### Mean nearest-neighbour distance of HfZn2 (cubic Laves) as a function of shear strain between [001] and [110]

Using SevenNet 0.13.0 with SevenNet-0, runs for HfZn2 (cubic Laves) at different values of shear strain between [001] and [110] are made until the mean nearest-neighbour distance comes within 0.0020 Å of 2.7260 Å. Runs can be done at 0, +1.5, +3 and +4.5 % only.

Starting point 0 % yields 2.7505 Å.
With the starting run at the edge of the range and its value too high, all remaining candidates lie on one side. Result for +1.5 %: 2.7381 Å.
The target should fall at about +3.0 %, going by a straight line through the last two runs. +3 % is the nearest available choice and gives 2.7254 Å.
This meets the tolerance. Search finished.